**Selecting among crystals that contain yttrium by effective hole mass**

We seek, among 13 crystals that contain yttrium, a crystal whose effective hole mass equals 0.42 mₑ to within 0.04 mₑ, calculating the effective hole mass of each candidate in turn with FLEUR MaX-R8.1 using LDA. Structural relaxation preceded the calculations and was performed with PBE. Earlier calculations provide the band gap for every candidate, as summarised below.

```
candidate  structure  band gap (eV)
LiYSO           P3m1          1.985
YGa2N3         P-3m1          0.984
YSc2AlN4        Cccm          0.340
LuYO3           R-3c          2.953
YNbO4          P-4m2          1.623
Y2GaInN4       I-4m2          1.361
LiYSeO          P3m1          1.292
YScInN3         I4mm          0.584
Y2ScInN4       I-4m2          0.740
YTaO4          P-4m2          2.288
YGaO3           R-3c          3.619
LaYGa2O6      P4/mmm          2.937
LuYAl2O6       P-3m1          3.362
```

Earlier results for crystals that contain yttrium point to a common trend: where the band gap is larger, the effective hole mass is mostly larger as well. This relation guided the choice of candidates. LaYGa2O6 is taken as the first candidate and yields 0.84 mₑ. Too high a result leads next to YNbO4, whose band gap of 1.623 eV is smaller, and the calculation gives 1.44 mₑ. With YNbO4 the search moves away from the target, which indicates that the band gap alone does not decide the outcome. As the result exceeds the target, the search turns to a crystal with a smaller band gap, namely YSc2AlN4 (0.340 eV), and obtains 0.33 mₑ. Drawing a straight line through the two most recent results places the target at a band gap of roughly 0.444 eV, which leads to YScInN3 (0.584 eV) and a result of 0.37 mₑ. A straight line through the last two points indicates a band gap of about 0.889 eV, and YGa2N3, whose band gap of 0.984 eV is the nearest among the rest, returns 0.70 mₑ. The linear estimate points to a band gap of about 0.645 eV, and among the crystals still available Y2ScInN4, at 0.740 eV, lies closest. It gives 0.41 mₑ. This crystal is therefore the one that was sought, and the search ended there.